Among 13 crystals that contain aluminium, we look for one with a shear modulus of 44.99 GPa, within 2.00 GPa. The shear modulus is calculated with SevenNet-l3i5 using SevenNet, for one candidate after another.

Earlier calculations already give the formation energy of each candidate, as listed in the table below.

```
candidate               formation energy (eV/atom)
YAlSi2O7 (C2)                              -3.0135
YAlInN3 (P2_1)                             -0.9470
Al3In2CuO8 (Cm)                            -2.1292
AlCu6Si (Pmm2)                             -0.1352
Sr4Al6O13 (I-43m)                          -3.0291
AlGa2In2As5 (R3m)                          -0.3106
Ti4Al7Co (Imm2)                            -0.4530
Al3CuAg (P3m1)                             -0.0732
Li2Al3AgO6 (C2/m)                          -2.3434
Ti2TaNbAl8Ni4 (Fmm2)                       -0.4107
AlCo (CsCl type)                           -0.6498
TaNbAl2Pb4O12 (I4/mmm)                     -2.1384
AlCuAgPt (Pmmm)                            -0.4004
```

Among crystals that contain aluminium, earlier results show a general pattern: where the formation energy is higher, the shear modulus is mostly lower. This helps guide the search.

For the first candidate, AlCuAgPt, the shear modulus is 39.99 GPa. That is too low, so the next candidate should have a lower formation energy: AlCo, at -0.6498 eV/atom. It gives 86.69 GPa. Joining the last two results with a straight line points to a formation energy near -0.4271 eV/atom. The closest remaining candidate is Ti2TaNbAl8Ni4, at -0.4107 eV/atom, which yields 27.89 GPa. A linear estimate from the two most recent results suggests a formation energy of roughly -0.4802 eV/atom. The closest candidate left is Ti4Al7Co, at -0.4530 eV/atom, which yields 44.90 GPa. This matches the target within the tolerance, so this crystal is the one we were looking for.